The task is to find, among 9 crystals that contain hydrogen, a crystal whose minimum direct gap is 5.79 eV within 0.20 eV. Each candidate is calculated in turn with PBE0@PBE, using GPAW. All geometries were taken from earlier relaxations with PBEsol.

Each candidate's mean atomic mass is available in advance, and the values are set out below.

```
candidate  structure  mean atomic mass (u)
KAgB2H8         P3m1                  14.7
SrGaSiH         P3m1                  46.6
KPH2SO3           Cm                  19.0
CaLiGeHO4       P2_1                  23.1
NaAlH2CO5       Imma                  14.4
Sr3ReH7     P6_3/mmc                  41.5
CsH        rock salt                  67.0
SrH2            Pnma                  29.9
Na2PtH4       I4/mmm                  35.0
```

In earlier results for crystals that contain hydrogen, those with a higher mean atomic mass have mostly had a smaller minimum direct gap, so we choose candidates with this in mind.

Take NaAlH2CO5 first. Its calculated minimum direct gap is 8.13 eV. The result is above the target. The next candidate should have a higher mean atomic mass, and Na2PtH4, at 35.0 u, gives 3.99 eV. A linear estimate from the last two results points to a mean atomic mass of roughly 26.0 u. Among those not yet tried, CaLiGeHO4 lies nearest with 23.1 u, and we obtain 6.78 eV. Drawing a straight line through the two most recent results, we expect the target near a mean atomic mass of 27.3 u. The closest remaining candidate is SrH2, at 29.9 u, which yields 5.67 eV. This is the crystal that meets the target of 5.79 eV, and we stop after four runs.